The task: find the thickness of a film with (311) faces at which Rh (fcc) has a mean nearest-neighbour distance of 2.611 Å, to within 0.005 Å. We compute with PET-OMAD-S in UPET. Only 3.4, 8, 12.5 and 17.1 Å are available as settings for the runs.

A first run at 17.1 Å returns 2.625 Å. We start at the end of the available settings, and the value comes out too high. The remaining settings all lie on one side, so we take 12.5 Å next and find 2.610 Å. This matches the target 2.611 Å within the tolerance, so no further run is needed. The search uses two runs.